Our goal is to find, among 9 crystals of space group I4/mcm, a crystal with a Sommerfeld coefficient of 8.9 mJ/(K²·mol of atoms), to within 0.3 mJ/(K²·mol of atoms). The Sommerfeld coefficient is calculated with PBEsol+DMFT in w2dynamics, one candidate at a time. Before any of this, the structures had already been relaxed with PBEsol. DMFT describes the paramagnet at 600 K.

Each candidate's maximum instantaneous d-shell moment is already known from earlier calculations, and the table collects them:

```
candidate	max. instantaneous moment of a d shell (μB)
Mn2C	2.000
MnGe2	2.194
In2Co	1.401
CoGe2	1.374
SrMoO3	1.751
FeGe2	1.826
Fe2B	1.929
In2Rh	1.141
CaMoO3	1.794
```

To choose the next candidate, we lean on earlier results for crystals of space group I4/mcm, which show that those with a larger maximum instantaneous d-shell moment mostly have a larger Sommerfeld coefficient.

Our first choice is In2Rh, and we get 1.1 mJ/(K²·mol of atoms). This is below the target. The next crystal is FeGe2, whose maximum instantaneous d-shell moment of 1.826 μB is larger. It gives 8.7 mJ/(K²·mol of atoms). This is the one, so we stop the search here.